# Biaxial strain in its plane as a control parameter for the band gap of Hf4Se3S5 (single layer)

The biaxial strain in its plane at which the band gap of Hf4Se3S5 (single layer) reaches 0.919 eV, within 0.030 eV, was determined from PBEsol calculations performed with VASP 6.6.1. Only the settings -2.4, -1.2, 0, +1.2 and +2.4 % could be sampled in the calculations.

A first run at 0 % gave 0.614 eV.

A second run at −2.4 % was made to determine the direction, since the first value was too low. It yielded 0.273 eV.

Linear estimation from the last two runs gives approximately +2.1 %. The calculation was therefore performed at +2.4 %, the nearest setting available, and gave 0.913 eV.

With this value, the target is reproduced within the tolerance, and the search was terminated.

All runs described above are listed in the following table in the order in which they were performed.

```
strain (%)  band gap (eV)
0                   0.614
−2.4                0.273
2.4                 0.913
```